# Adjustment of pressure to reach a specified change in volume per atom for Mg (hcp)

A target change in volume per atom of -14.8 % for Mg (hcp), within 0.5 %, is approached by varying the pressure, with each run computed using RPBE in SIESTA. The search was confined to the discrete settings 2, 4, 6 and 8 GPa.

The first run, at 4 GPa, gives -8.9 %.

As this value lies above the target and the direction of change is not yet known, a second run is performed at 8 GPa, giving -14.8 %. This result is within the tolerance, so the search was concluded.